### Search over biaxial strain in the (001) plane for a given static permittivity in ZrO2 (I4_1/amd)

For ZrO2 (I4_1/amd), the biaxial strain in the (001) plane that gives a static permittivity of 14.32, within 0.20, is sought here with r2SCAN in the unnamed plane-wave code. The accessible settings are limited to -1, 0, +1 and +2 %, and no intermediate values can be run.

The search starts at 0 %, which gives 15.17.

Since the value is too high and a single run gives no direction, a second run follows at -1 %, giving 14.35. Here the result falls within the tolerance, which concludes the search.